This search varies the biaxial strain in the (0001) plane for MgH2O2 (P-3m1) until its density comes within 0.01 g/cm³ of 2.43 g/cm³. Each run uses r2SCAN+rVV10 in VASP 6.6.1. Runs are possible only at 0, +1, +2 and +3 %.

The first run, at 0 %, gives 2.50 g/cm³. The value so far is too high. Since stretching a crystal usually lowers its density, the next run uses +2 %. It gives 2.43 g/cm³. This meets the target of 2.43 g/cm³ within the tolerance, and the search stops.